**Adjusting pressure to reach a set lattice parameter c in LaScO3 (P3m1)**

This search looked for the pressure that brought the lattice parameter c of LaScO3 (P3m1) to 5.769 Å, with a tolerance of 0.006 Å, using PBEsol in SIESTA. Only the settings 0, 1.5, 3 and 4.5 GPa were available for the runs.

At 3 GPa, the first run gave 5.697 Å. At this point the result was too low. It is known that pressure usually shortens the lattice parameters. The search therefore moved to 0 GPa, which gave 5.772 Å.

The result lay close enough to the target of 5.769 Å, so the search stopped here. The runs, interpolated, gave about 0.12 GPa as the setting for exactly 5.769 Å.